**Finding the right formation energy among crystals of space group Cmmm**

Here the search runs over 9 crystals of space group Cmmm: the aim is a formation energy of −1.96 eV/atom, within 0.06 eV/atom, and each candidate is calculated on its own with r2SCAN in VASP 6.6.1.

Here are the candidates alongside their mean nearest-neighbour distance, as found in earlier calculations.

| candidate | mean nearest-neighbour distance (Å) |
|---|---|
| VCoO4 | 1.871 |
| HfTiSi2 | 2.635 |
| TaSeO | 2.228 |
| Ta2NbC3 | 2.227 |
| Zr2VWO8 | 1.983 |
| Zr3HfS8 | 2.667 |
| IrWO4 | 1.972 |
| LaYPt4Si4 | 2.584 |
| W3Mo | 2.742 |

For crystals of space group Cmmm, past results indicate that the mean nearest-neighbour distance and the formation energy tend to rise together. A larger mean nearest-neighbour distance therefore points to a higher formation energy, which informs the next choice.

1. First up is Ta2NbC3: its formation energy comes out at −0.72 eV/atom.
2. To bring the value down, the next choice has a smaller mean nearest-neighbour distance: VCoO4, at 1.871 Å, giving −1.96 eV/atom.

With that result, the search has found its crystal, after two runs.